The aim was to find which of 10 crystals with the Heusler structure had a density of 9.0 g/cm³, within 0.2 g/cm³. The density was calculated with r2SCAN+rVV10 in VASP for one candidate at a time.

The table below gives the known mean atomic mass of each candidate.

| candidate | mean atomic mass (u) |
|---|---|
| Co2CuSn | 75.03 |
| Lu2MgTa | 138.80 |
| LiAl2Pt | 64.00 |
| NiAg2Sn | 98.29 |
| Li2AgAu | 79.68 |
| ZrZnCu2 | 70.92 |
| AlOs2Mo | 125.85 |
| NbAlOs2 | 125.09 |
| Zn2AgAu | 108.90 |
| TaAlRu2 | 102.52 |

In earlier results for crystals with the Heusler structure, crystals whose mean atomic mass was higher mostly also had a higher density. Candidates were chosen with this in mind.

For Zn2AgAu, the first candidate, the calculated density was 11.8 g/cm³. To lower the result, a candidate with a lower mean atomic mass was selected, namely Li2AgAu (79.68 u). It gave 9.0 g/cm³. This crystal matched the target of 9.0 g/cm³, and the search ended after two runs.